The following question is considered: at which pressure is a mean nearest-neighbour distance of 2.195 Å obtained for ZrHfSe2O2 (Pmm2), within 0.002 Å? It is answered by calculations with PBEsol in CP2K 2026.2. The settings open to calculation are restricted to 0, 2, 4, 6 and 8 GPa.

At 6 GPa, the first run yields 2.186 Å.

The value obtained so far is too low. Since pressure usually brings the atoms closer together, the next run is made at 4 GPa, which gives 2.196 Å.

This value lies within the tolerance of the target, so the search is concluded after two runs.